# Selecting among crystals that contain oxygen by mean nearest-neighbour distance

This section follows a search through 11 crystals that contain oxygen for a mean nearest-neighbour distance of 2.094 Å, with a tolerance of 0.010 Å, where each candidate was calculated in turn with LDA in VASP 6.6.1. Known values of the mean atomic mass for all candidates are collected in the following table.

```
candidate  structure  mean atomic mass (u)
MgZn3O4           Cm                    36
Sc2AlBiO6         R3                    42
SrCaZr2O6     P4/mmm                    41
La2TiNiO6      Fm-3m                    48
Sr2ZrRuO6     P4/mbm                    46
TiO2          P6_222                    27
Ru2SnPbO6     P4/mmm                    62
Sb4TeSO4        Cmmm                    71
Ba2LuNbO6      Fm-3m                    64
BaSrZr2O6       Pmm2                    50
Zn2GeSnO6         R3                    42
```

Among crystals that contain oxygen, a higher mean atomic mass has mostly gone along with a larger mean nearest-neighbour distance in earlier results, which served as a guide in this search.

1. The first calculation, for Ba2LuNbO6, gives a mean nearest-neighbour distance of 2.187 Å.
2. The value is too high, which points to a crystal with a lower mean atomic mass, and BaSrZr2O6, whose mean atomic mass is 50 u, yields 2.196 Å.
3. The result for BaSrZr2O6 moved away from the target, against the rule of thumb, so the mean atomic mass is evidently not all that counts. The search goes on. To bring the value down, the search moves to a lower mean atomic mass and takes Sc2AlBiO6 (42 u), which gives 1.987 Å.
4. A linear estimate from the two latest results places the target near a mean atomic mass of 46 u, so Sr2ZrRuO6, whose mean atomic mass of 46 u is the closest among those remaining, is next. It gives 2.100 Å.

That matches 2.094 Å within the tolerance, so this crystal is the one being looked for.